## Search over biaxial strain in the (001) plane for the target density of ZrHfO4 (P-4m2)

Target: a density of 8.30 g/cm³ for ZrHfO4 (P-4m2), tolerance 0.01 g/cm³. Variable: biaxial strain in the (001) plane. Calculations: PBE in VASP. Runs are available only at the following settings: -2.25, -1.5, -0.75 and 0 %.

Starting at 0 %, the calculation gives 8.11 g/cm³. Status: too low. Because stretching a crystal usually lowers its density, the search moves to -1.5 %, which yields 8.30 g/cm³. The result meets the target of 8.30 g/cm³ within tolerance. The search ends after two runs.